Candidates for a target effective hole mass among crystals that contain gallium

The search covers 10 crystals that contain gallium. Target: an effective hole mass of 0.178 mₑ, tolerance 0.030 mₑ. Each candidate is calculated separately with PBEsol in the unnamed plane-wave code. For each candidate, band gap is already available from earlier calculations:

```
candidate            band gap (eV)
GaBiTeO6 (P312)                2.2
Al2GaIn2N5 (R3m)               0.7
AlGaO3 (R3)                    3.9
Al5GaP6 (Cm)                   1.5
KNaAlGaTe4 (I222)              0.8
Ga6PN5 (Cm)                    0.5
NaGaSnS4 (I-4)                 2.4
Al4Ga2Sb3P3 (Pm)               0.3
Al10GaInAs12 (Amm2)            1.3
AlGaSbP (I-4m2)                0.3
```

Within crystals that contain gallium, earlier results link a larger band gap to a larger effective hole mass in most cases. The selection relies on this.

1. First run: Al5GaP6, giving 0.316 mₑ.
2. The result is above the target, so the next candidate has a smaller band gap: Al10GaInAs12, at 1.3 eV. It gives 0.224 mₑ.
3. To bring the value down, a crystal with a smaller band gap is taken: Al2GaIn2N5, at 0.7 eV. Its result is 0.358 mₑ.
4. The value for Al2GaIn2N5 is further from the target than before, which the rule of thumb does not predict. Other factors besides the band gap apply, and the search proceeds. Since the value exceeds the target, Al4Ga2Sb3P3 is chosen next for its smaller band gap of 0.3 eV. Result: 0.191 mₑ.

The target of 0.178 mₑ is met by this crystal, and the search stops here.